In this example we want to find the thickness of a film with (10-10) faces at which the band gap of InSb (wurtzite) comes to 0.295 eV, within 0.040 eV. We answer this with calculations using WC in PySCF. The structures used here were not relaxed with the same method but had been relaxed beforehand with PBE. Only 4, 8.1, 12.1 and 16.2 Å are available as settings for the runs, and any answer must be chosen from among them.

At 8.1 Å, the starting point of the search, the result is 0.660 eV.

The value is above the target. Since one run does not show the direction, we try 16.2 Å next and get 0.271 eV. That result is close enough to the target, 0.295 eV, and the search ends after two runs.